Which of 14 crystals that contain gallium has a minimum direct gap of 1.69 eV, within 0.08 eV? We calculate the minimum direct gap for one candidate at a time with WC in FLEUR. All calculations use structures relaxed beforehand with r2SCAN. Below, each candidate appears with its known mean atomic mass.

```
candidate             mean atomic mass (u)
NaGaSe2 (R-3m)                        62.7
GaInP2 (P3m1)                         61.6
GaAlN2 (P3m1)                         31.2
AlGa3Sb4 (P-43m)                      90.4
ScGa2In3N6 (C2/m)                     51.1
YSc2GaN4 (R-3m)                       38.1
YGaN2 (R-3m)                          46.7
GaInN2 (R-3m)                         53.1
ScZnGaO4 (R3m)                        34.9
YScGaN3 (Imm2)                        40.9
GaInO3 (R-3)                          46.5
Sc2Ga2InN5 (R3m)                      41.4
YScGa2N4 (I-4)                        41.2
GaAgSeS (I2_12_12_1)                  72.2
```

The search draws on earlier results for crystals that contain gallium, which show that a higher mean atomic mass mostly comes with a smaller minimum direct gap. For the first candidate, GaInO3, the calculation yields a minimum direct gap of 1.85 eV. Too high, so we turn to ScGa2In3N6, whose mean atomic mass of 51.1 u is higher. It gives 1.47 eV. From a straight line through the two latest points, the target lies at a mean atomic mass of about 48.4 u. Among the rest, YGaN2 with 46.7 u is closest. It returns 1.81 eV. After three runs, the search stops without a crystal that meets the target of 1.69 eV. The trend in the results and the guiding rule point to mean atomic mass between 46.7 u and 51.1 u. No remaining candidate lies in that interval. YGaN2 comes closest, with 1.81 eV.